### Searching crystals that contain magnesium for one with the wanted Young's modulus

To find a crystal with a Young's modulus of 73 GPa (within 5 GPa) among 13 crystals that contain magnesium, I ran SevenNet-l3i5 calculations in SevenNet 0.13.0, one candidate after another.

From earlier calculations, the formation energy of each candidate is as follows:

| candidate | structure | formation energy (eV/atom) |
|---|---|---|
| MgTiGeO5 | Amm2 | -2.414 |
| Mg2HfSiAs4 | I-4 | -0.392 |
| RbKMg2F6 | P4/mmm | -3.310 |
| Mg4ZrSiO8 | C2/m | -2.745 |
| Mg2ZnCdSe4 | P4/mmm | -0.809 |
| MgScGe | P6_3/mmc | -0.433 |
| MgZnO2 | R-3m | -2.003 |
| MgNi2Sn | Heusler | -0.286 |
| Mg2TiGeO6 | R3 | -2.516 |
| MgPtSb | half-Heusler | -0.718 |
| MgZn2S3 | P3m1 | -1.011 |
| MgBeSi2As4 | I-4 | -0.233 |
| YMg4NbO8 | I-4 | -2.642 |

Earlier results for crystals that contain magnesium show that those with a higher formation energy mostly have a lower Young's modulus, and I used that to guide the choice.

Mg4ZrSiO8 was calculated first and gave a Young's modulus of 176 GPa.

With the result too high, I turned to MgPtSb, which has a higher formation energy (-0.718 eV/atom), and obtained 77 GPa.

This crystal fits the target, so no further candidates needed checking.